The aim is to find a crystal among 12 crystals that contain strontium whose Debye temperature is 585 K, accurate to 20 K. Candidates are run one at a time with MACE-MPA-0+D3(BJ) in MACE. The following table lists the candidates together with their mean atomic mass, known beforehand.

| candidate | structure | mean atomic mass (u) |
|---|---|---|
| BaSr2ZrTi2O9 | P-3m1 | 42.9 |
| Sr3ZrTi2O9 | P-3m1 | 39.6 |
| BaSr2Ti4PbO12 | P4/mmm | 45.2 |
| SrCa2Te3 | P-3m1 | 91.8 |
| SrTiO3 | cubic perovskite | 36.7 |
| Sr4MgZnB4O12 | C2/m | 30.7 |
| NaSrIn3P4 | P-43m | 64.3 |
| Sr2TaBiO6 | P2_1/c | 66.1 |
| SrLi4N2 | I4_1/amd | 20.5 |
| Sr2LuFeO6 | Fm-3m | 50.2 |
| SrCa2Se3 | P-3m1 | 67.4 |
| SrCa2S3 | P-3m1 | 44.0 |

Among crystals that contain strontium, a higher mean atomic mass has mostly gone with a lower Debye temperature in earlier results. We use this to choose the next candidate.

We start with SrCa2Se3, which gives 313 K.

The result is too low. Choosing a lower mean atomic mass, we take SrTiO3, whose mean atomic mass is 36.7 u, and get 681 K.

From a straight line through the last two results, the mean atomic mass we want is about 44.7 u. The nearest remaining candidate is BaSr2Ti4PbO12 (45.2 u), giving 594 K.

The target is reached with BaSr2Ti4PbO12, at 594 K. The search took three runs.